One candidate at a time, the formation energy of 12 crystals that contain hafnium is calculated with PBEsol in Quantum ESPRESSO 7.5 until one comes to -1.035 eV/atom within 0.090 eV/atom. For each candidate, the volume per atom from earlier calculations is as follows.

| candidate | structure | volume per atom (Å³) |
|---|---|---|
| Hf2Hg | I4/mmm | 21.00 |
| HfPdRuSi2 | I-4m2 | 15.11 |
| HfTiNb2C4 | C2/m | 11.04 |
| HfTa2O6 | P-3m1 | 10.13 |
| Zr2Hf5C7 | I4/mmm | 12.38 |
| HfSiO4 | I-4m2 | 11.28 |
| Hf2NbWC4 | C2/m | 11.31 |
| HfCo2Si2 | I4/mmm | 12.94 |
| ZrHf2C3 | P2/m | 12.40 |
| ZrHf2NbSe8 | P-4m2 | 22.45 |
| Zr2HfAl3Ni3 | Amm2 | 15.45 |
| HfTi7Si7Ge | Pm | 14.93 |

Earlier results suggest that, within crystals that contain hafnium, the formation energy is mostly higher where the volume per atom is larger. This informs the next choice.

The search starts with HfCo2Si2, which gives -0.820 eV/atom. The last result is too high, so a crystal with a smaller volume per atom comes next: Zr2Hf5C7, at 12.38 Å³. It gives -0.994 eV/atom. The result is close enough to the target, and the search among crystals stops here.